This search looked for a crystal among 10 crystals of four elements whose density was 4.43 g/cm³ to within 0.20 g/cm³. Each candidate was calculated separately with CHGNet 0.3.0 in the chgnet package. Each candidate is listed below with its mean atomic mass, which was known before the search.

| candidate | mean atomic mass (u) |
|---|---|
| LuVPb2O6 (P4/mmm) | 73.63 |
| Li2TiTeO6 (Pmm2) | 28.53 |
| Sc2AlIn3N6 (P1) | 45.45 |
| TaWMo2Si8 (I-4m2) | 65.11 |
| BaSr3Si4N8 (Cm) | 39.04 |
| TiTaNbC3 (I4mm) | 59.63 |
| Ni3Cu2SbO8 (R-3m) | 39.49 |
| La2TiRuO6 (P4/mmm) | 52.28 |
| Mg2TaMoO6 (R3) | 42.15 |
| ZrMoSiN (R3m) | 57.32 |

For crystals of four elements, earlier results indicated that density mostly rose with mean atomic mass, with a higher mean atomic mass giving a higher density. Candidates were chosen accordingly.

For the first candidate, Mg2TaMoO6, the calculated density was 6.04 g/cm³. Being too high, the value called for a crystal with a lower mean atomic mass. Li2TiTeO6, at 28.53 u, was chosen and gave 3.95 g/cm³. Being too low, the value called for a crystal with a higher mean atomic mass. BaSr3Si4N8, at 39.04 u, was chosen and gave 4.52 g/cm³. This crystal met the tolerance, and the search ended with it. In total, three runs were made.